Which of 13 crystals of three elements has a volume per atom of 20.03 Å³, to within 0.80 Å³? We calculate the volume per atom one candidate at a time with PBE in VASP. We already know the mean atomic mass of all candidates. It is listed here.

| candidate | structure | mean atomic mass (u) |
|---|---|---|
| NaPdC | P4/mmm | 47.1 |
| CdGeS2 | P4/mmm | 62.3 |
| VAl3N4 | Cmmm | 23.5 |
| BaErB4 | R3m | 58.0 |
| VCrC2 | P6/mmm | 31.7 |
| Li6Tl2B | Fm-3m | 51.2 |
| Al3InAs4 | I-42m | 61.9 |
| Ca2ZrN2 | I4/mmm | 39.9 |
| Mg2BeS3 | P6mm | 25.6 |
| CdHg2Se3 | P6_3mc | 125.1 |
| ZrTa2N4 | P4/mmm | 72.7 |
| SrTlBr3 | cubic perovskite | 106.3 |
| Ge2Sb2Te5 | P-3m1 | 114.1 |

Earlier results for crystals of three elements show that those with a higher mean atomic mass mostly have a larger volume per atom. This guides the choice of candidates.

We start with VCrC2, which gives 14.38 Å³. The result is below the target. Next is Li6Tl2B, with a higher mean atomic mass of 51.2 u, which gives 17.61 Å³. Linear estimation from the last two results points to a mean atomic mass of about 65.8 u. Next is CdGeS2, closest at 62.3 u, giving 20.38 Å³. This crystal meets the target of 20.03 Å³, so the search stops after three runs.